The question here is which of 12 crystals that contain carbon has an elastic constant C33 of 292.9 GPa, within 20.0 GPa. The elastic constant C33 is calculated with SevenNet-0 in SevenNet 0.13.0, for one candidate at a time.

For each of the candidates, the volume per atom has been determined in previous calculations. The values are as follows.

```
candidate  structure  volume per atom (Å³)
CsAuC2N2         R-3                31.471
HfTa2C3        P-3m1                11.643
Hf3TiC3N         R3m                11.771
Ti3Al3C5    P6_3/mmc                10.833
Si3SnC4          R3m                12.565
In2CS            R3m                20.919
ZrHf2CN          R3m                14.977
Sr6SeCN2      P4/mmm                26.011
MoC          WC type                10.521
Zr4HfC2N3     I4/mmm                12.513
Ti2TaSiC2      P-6m2                12.407
TiRuCN           R3m                10.358
```

Earlier results for crystals that contain carbon show that those with a larger volume per atom mostly have a lower elastic constant C33. This guides the choice among the candidates.

1. A first calculation, for Sr6SeCN2, gives 94.5 GPa.
2. The value is below the target, and the next candidate is therefore In2CS, whose volume per atom of 20.919 Å³ is smaller. Its result is 103.8 GPa.
3. Being too low, this points towards a smaller volume per atom. The candidate ZrHf2CN, with a volume per atom of 14.977 Å³, gives 252.1 GPa.
4. A straight line through the last two results puts the target at a volume per atom of about 13.342 Å³. Of the candidates left, Si3SnC4 comes nearest, with 12.565 Å³, and it gives 65.4 GPa.
5. The result for Si3SnC4 departs from the target, against the rule of thumb, which makes clear that the volume per atom is not all that counts. The search proceeds nonetheless. Since the result falls short of the target, we turn to a smaller volume per atom and take TiRuCN, with 10.358 Å³, which gives 307.5 GPa.

With this value inside the tolerance, the crystal in question has been found.